**Locating a required maximum zone-centre phonon frequency without LO shift among crystals of space group P-6m2**

Find, among 13 crystals of space group P-6m2, one with a maximum zone-centre phonon frequency without LO shift of 449.15 cm⁻¹ within 20.00 cm⁻¹. Each candidate is calculated in turn with PET-OMAD-S in UPET. Known beforehand is the mean atomic mass of every candidate:

\begin{tabular}{lr}
\hline
candidate & mean atomic mass (u) \\
\hline
SiGe & 50.36 \\
HfNb3 & 114.30 \\
ZrTiN2 & 41.78 \\
TiTaCu2 & 88.98 \\
Ta6AlSnC4 & 106.62 \\
RbBa2PCl2 & 77.00 \\
TaNb3C4 & 63.46 \\
TiSiO4 & 23.32 \\
Zr2HfN3 & 67.16 \\
TiMo3N4 & 48.97 \\
HfTaCu2 & 121.63 \\
NaBiS2 & 74.02 \\
ZrTaCu2 & 99.82 \\
\hline
\end{tabular}

Earlier results for crystals of space group P-6m2 show mean atomic mass and maximum zone-centre phonon frequency without LO shift mostly moving in opposite directions: a higher mean atomic mass, a lower maximum zone-centre phonon frequency without LO shift. The next candidate is chosen accordingly.

Calculating ZrTaCu2 first yields a maximum zone-centre phonon frequency without LO shift of 211.65 cm⁻¹. Since the value is too low, NaBiS2 follows, its mean atomic mass being lower at 74.02 u. It yields 342.18 cm⁻¹. A linear estimate places the target at about 52.88 u in mean atomic mass. Of the remaining crystals, SiGe (50.36 u) is nearest. Result: 446.77 cm⁻¹. The search ends here: this crystal is the one sought, after three runs.